We have 11 crystals of space group Pmm2 and want one with an effective electron mass of 1.323 mₑ, allowing 0.030 mₑ. Calculations with r2SCAN in VASP are made for one candidate at a time.

Below is the minimum direct gap of each candidate, taken from earlier calculations.

| candidate | minimum direct gap (eV) |
|---|---|
| Cd8Te7Se | 1.024 |
| Zr2AlAgO6 | 2.116 |
| BaSrTiPbO6 | 2.164 |
| NbPb2BiO6 | 2.002 |
| ZnCdSnO3 | 1.040 |
| Al4SbAs3 | 1.201 |
| BeCdSeS | 2.034 |
| BaPbPBr | 1.220 |
| Mg2TiSnO6 | 2.917 |
| Ba3HfTi2O9 | 2.954 |
| Sr2HfTiO6 | 3.085 |

Earlier results for crystals of space group Pmm2 show that those with a larger minimum direct gap mostly have a larger effective electron mass. We use this to guide the choice.

We begin with ZnCdSnO3, for which the calculation gives 0.397 mₑ.

Since we are below the target, we choose a crystal with a larger minimum direct gap. Sr2HfTiO6, at 3.085 eV, gives 1.341 mₑ.

That is close enough to the target of 1.323 mₑ, so this crystal is our answer.